The task is to find the biaxial strain in the (100) plane that brings the minimum direct gap of ZrTiO4 (Cmmm) to 2.182 eV, within 0.007 eV, with PBE calculations in GPAW. Calculations are available only at -1.6, -0.8, 0, +0.8 and +1.6 %.

A first calculation at 0 % gives 2.221 eV.

The value is too high, but one run cannot show the direction. A second run at +0.8 % gives 2.186 eV. This falls within the tolerance, which concludes the search.